Our target is a pressure of −0.79 GPa for ZnO (wurtzite), within 0.20 GPa. We vary the biaxial strain in the plane normal to [001] and calculate each setting with PBEsol in the unnamed code. At present the workflow accepts just the settings +0.6, +1.2, +1.8, +2.4 and +3 %.

We begin with a run at +1.2 %, which gives −1.69 GPa. The result so far is too low. Since stretching a crystal lowers the pressure in it, the search moves to +0.6 %, which gives −0.85 GPa. This is within the tolerance, so the search ends.